# Finding the strain along [100] under uniaxial stress that gives Cs2Sn2I3Br3 (Cmmm) a chosen volume per atom

Calculations with SevenNet-l3i5+D3(BJ) in SevenNet are used to find the strain along [100] under uniaxial stress at which Cs2Sn2I3Br3 (Cmmm) has a volume per atom of 42.543 Å³. A deviation of up to 0.020 Å³ is accepted. Only -1.5, -1, -0.5 and 0 % are possible as settings for the runs.

At -1.5 %, the first value is 42.248 Å³. The current result is too low, and stretching a crystal usually gives it more volume. The search therefore continues with -0.5 %, which gives 42.538 Å³. This result is close enough to the target, so no further run is needed.